The aim was to find, among 16 crystals that contain tin, a crystal whose formation energy is -1.55 eV/atom to within 0.09 eV/atom. Each candidate was calculated separately using MACE-MPA-0 in MACE. Listed here is the volume per atom of each candidate, as obtained in earlier calculations.

| candidate | volume per atom (Å³) |
|---|---|
| Na2CdSn (P6_3/mmc) | 27.572 |
| ZnGeSnO4 (Pmma) | 13.497 |
| Zn4SnO5 (R3m) | 13.494 |
| Ge2Sn2TeSe3 (Cm) | 27.299 |
| SrSnP (P4/nmm) | 28.860 |
| AgSnBO4 (I-4) | 13.912 |
| CdCu2SnO4 (P4mm) | 15.419 |
| Cu3Ag3Sn2 (Pm) | 16.941 |
| Mg2SiSnAs4 (C2) | 26.114 |
| Ba2SnO4 (Pbam) | 17.687 |
| AgAu2Sn (F-43m) | 19.653 |
| HfZn2SnO6 (P2_1/c) | 11.502 |
| RuSnPb2O6 (P4/mmm) | 13.448 |
| HfRuSn2O6 (Fm-3m) | 13.421 |
| CoNiSn8 (C222) | 22.953 |
| HfSi2SnO8 (P-1) | 10.105 |

The choice of the next candidate is guided by earlier results for crystals that contain tin, in which a larger volume per atom mostly coincided with a higher formation energy.

The first candidate is HfZn2SnO6, with a calculated formation energy of -2.19 eV/atom. That is too low, so the next candidate should have a larger volume per atom: CdCu2SnO4, at 15.419 Å³. It gave -0.79 eV/atom. Draw a straight line through the last two points. It reaches the target at a volume per atom of roughly 13.293 Å³. HfRuSn2O6, at 13.421 Å³, is the closest match left. It gives -1.83 eV/atom. A linear estimate from the last two results points to a volume per atom near 13.959 Å³. The closest remaining candidate is AgSnBO4, at 13.912 Å³, which gives -1.58 eV/atom. This is the crystal in question, and the search ends after four runs.